# Finding a target net spin moment per atom among crystals of space group P4/mmm

Which of 13 crystals of space group P4/mmm has a net spin moment per atom of 0.860 μB, within 0.080 μB? The net spin moment per atom is calculated with r2SCAN in VASP, one candidate at a time. The geometries come from an earlier relaxation with PBEsol. The following table lists the density of states near the Fermi level of the candidates. All values come from earlier calculations.

| candidate | DOS within 0.2 eV of the Fermi level (states/eV per atom) |
|---|---|
| Fe4Co3Rh | 0.512 |
| Fe3Ni | 0.613 |
| TiAl2BiO6 | 0.135 |
| Sr2RuSnO6 | 0.171 |
| NbFePb2O6 | 0.109 |
| Ta2MnFe | 0.579 |
| Co2SiGe | 0.208 |
| ZnFeO2 | 0.320 |
| ZrCrN2 | 0.319 |
| Fe3Co2Ni | 0.802 |
| Mn3Zn4Fe | 0.570 |
| CoNiO2 | 0.374 |
| ZnCoPb2S4 | 0.404 |

Earlier results for crystals of space group P4/mmm show that those with a higher density of states near the Fermi level mostly have a larger net spin moment per atom. This guides the choice of candidate.

For Fe3Ni, the first candidate, the net spin moment per atom is 2.263 μB. This lies above the target. We therefore try ZrCrN2, whose density of states near the Fermi level is lower, at 0.319 states/eV per atom. Its result is 0.774 μB. From the last two results, a linear estimate gives a density of states near the Fermi level of about 0.336 states/eV per atom. Among the remaining crystals, ZnFeO2 is nearest, at 0.320 states/eV per atom. The calculation gives 0.868 μB. The crystal matches the target within the tolerance. The search ends.